**Matching a wanted band gap among crystals that contain nitrogen**

Which of 11 crystals that contain nitrogen has a band gap of 2.338 eV, within 0.200 eV? To answer this, the candidates are calculated one at a time with mBJ in VASP. The structures used here come from an earlier relaxation with PBEsol.

The candidates and their known values of mean atomic mass are shown below.

\begin{tabular}{lr}
\hline
candidate & mean atomic mass (u) \\
\hline
YSc3AlN5 (Imm2) & 32.08 \\
Ga2InN3 (P3m1) & 49.38 \\
ZrSiN2O (Cm) & 32.66 \\
YScAl2N4 (Cmmm) & 30.48 \\
Y2Al3GaN6 (Cm) & 34.38 \\
GaIn3N4 (P-43m) & 58.78 \\
GaInN2 (R-3m) & 53.14 \\
GaIn3N4 (P3m1) & 58.78 \\
Al5GaP3N3 (Cm) & 28.30 \\
AlNO4 (I-4) & 17.50 \\
AlBN2 (P3m1) & 16.45 \\
\hline
\end{tabular}

The choice is guided by earlier results. For crystals that contain nitrogen, those with a higher mean atomic mass mostly show a smaller band gap.

ZrSiN2O is the first candidate. Its band gap is 3.881 eV.

This is too high. So the next candidate should have a higher mean atomic mass. It is Y2Al3GaN6, with a mean atomic mass of 34.38 u. It gives 3.440 eV.

This lies above the target. A crystal with a higher mean atomic mass is tried next: Ga2InN3, at 49.38 u. The result is 1.517 eV.

The search ended without a match. From the results so far and the search rule, the wanted crystal should have a mean atomic mass between 34.38 u and 49.38 u. None of the untried candidates lies in that range. The closest result was that of Ga2InN3, with 1.517 eV.